Goal: find among 13 crystals of space group P3m1 a crystal whose density is 3.5 g/cm³, within 0.3 g/cm³. Each candidate was calculated separately with PBEsol in VASP. We used the known mean atomic mass of the candidates, listed here.

| candidate | mean atomic mass (u) |
|---|---|
| AuPdPt | 166.2 |
| MgPb2Se3 | 112.6 |
| Au2SnO3 | 93.4 |
| TiSeS | 53.0 |
| AlGa2P3 | 43.2 |
| LiF | 13.0 |
| AgAu2Cl3 | 101.4 |
| Ga2InN3 | 49.4 |
| KSi2Sb3 | 76.8 |
| GaN | 41.9 |
| BN | 12.4 |
| NaLiZnS2 | 31.9 |
| Hg3Se2S | 132.0 |

Earlier results had shown that, for crystals of space group P3m1, the mean atomic mass and density mostly rise together, a higher mean atomic mass going with a higher density. This informed the choice.

The first candidate was MgPb2Se3, and its density came out as 5.6 g/cm³. This was too high, so a crystal with a lower mean atomic mass came next: Au2SnO3, whose mean atomic mass is 93.4 u. It gave 11.5 g/cm³. For Au2SnO3, the value moved away from the target, which showed that the mean atomic mass was not the only factor. We carried on with the search. Since the result was too high, we chose BN, with a lower mean atomic mass (12.4 u). Its result was 3.5 g/cm³. So this was the crystal in question, found after three runs.